A target electronic permittivity among crystals of space group R-3

The aim is to find, among 8 crystals of space group R-3, a crystal whose electronic permittivity comes to 4.29 within 0.04. The electronic permittivity of one candidate at a time is calculated with r2SCAN+D3(BJ) in the unnamed code. The geometries come from an earlier relaxation with r2SCAN and were kept as they were for the present calculations. The following table lists the candidates together with their minimum direct gap, which earlier calculations had already provided.

```
candidate,minimum direct gap (eV)
HfCdO3,3.7
ScAl3O6,5.8
SrHfO3,5.3
ZnGeO3,3.4
Al3GaO6,5.8
MgHfO3,5.6
Al3InO6,4.7
HfZnO3,4.9
```

The choice of candidates followed a trend seen in earlier results for crystals of space group R-3, where a larger minimum direct gap mostly comes with a lower electronic permittivity.

The search begins with SrHfO3, and the calculation gives 3.63. To bring the value up, the search turns to HfCdO3, which has a smaller minimum direct gap of 3.7 eV. Its result is 4.29. This crystal is the one that was looked for, and the search stopped here.